**Crystals that contain aluminium: screening by mean nearest-neighbour distance**

Among 12 crystals that contain aluminium, the one with a mean nearest-neighbour distance of 2.355 Å, within 0.030 Å, is sought. Candidates are calculated one after another with SevenNet-0+D3(BJ), using SevenNet. The mean atomic mass of each candidate is already known and is listed below.

```
candidate          mean atomic mass (u)
InAlN2 (I-42d)                     42.5
AlBAs2 (R3m)                       46.9
YAlInN3 (P3m1)                     45.5
Al5Ga3N8 (P1)                      28.5
GaAlSb2 (P-4m2)                    85.1
Lu4NbAlO10 (Cc)                    61.2
AlGa2InO6 (P-3m1)                  37.7
AlGaIn2O6 (Cm)                     42.2
YSc2AlN4 (I-4m2)                   32.7
AlAsO4 (P3_121)                    27.7
AlB3N4 (Imm2)                      14.4
CaZrAl2O6 (R32)                    28.1
```

Among crystals that contain aluminium, earlier calculations indicate that those with a higher mean atomic mass generally also have a larger mean nearest-neighbour distance, and the selection was made on this basis.

AlAsO4 is calculated first and gives 1.714 Å. To raise the result, a candidate with a higher mean atomic mass is selected: Lu4NbAlO10 (61.2 u), giving 1.936 Å. The value falls short of the target. The next candidate therefore has a higher mean atomic mass: GaAlSb2, at 85.1 u, which gives 2.660 Å. Within the set of candidates, the search produced no match. According to the results and the rule governing the search, a mean atomic mass between 61.2 u and 85.1 u would be required. No untried candidate has a value in this interval. The result closest to it was 2.660 Å, for GaAlSb2.